Task: tune the share of Si replaced by Ge until CaSi2 (R-3m) has a lattice parameter a of 3.9422 Å, within 0.0070 Å. All runs are PBEsol in GPAW 26.7.0. The available settings are limited to 0, 37.5, 50, 87.5 and 100 %, and the answer must be sought among these.

Run 1 at 50 % gives 3.8842 Å. That is too low, and one run doesn't show which way to go, so we tried 37.5 % next. It gives 3.8663 Å. From a straight line through the two latest results, the target should be near 91 %. At 87.5 %, the closest option, the result is 3.9374 Å. Close enough to 3.9422 Å, so we're done.